My question here is simple: what pressure brings the mean nearest-neighbour distance of SnTe (rock salt) to 3.1641 Å, give or take 0.0060 Å? To find out, I ran PBE calculations in GPAW. I could only run the calculations at 0, 1.5, 3 and 6 GPa, so the answer has to come from those settings.

I started at 0 GPa and got 3.1971 Å. So far the value was too high. It is well established that pressure usually brings the atoms closer together, so the next setting to try was 1.5 GPa, and it gave 3.1607 Å. Since this is within the tolerance, there was no need for another run.